The aim is to find the biaxial strain in the (010) plane at which CdHgTeSe (Pmm2) has a density of 7.243 g/cm³ (tolerance 0.020 g/cm³). Calculations were run with LDA in CP2K 2026.2. The available settings are limited to -4.5, -3, -1.5 and 0 %.

A first calculation at 0 % returns 7.023 g/cm³. It is known that stretching a crystal usually lowers its density. As the value at this point was too low, -3 % was chosen next and returned 7.235 g/cm³. As this is close enough to the target of 7.243 g/cm³, no further runs were needed.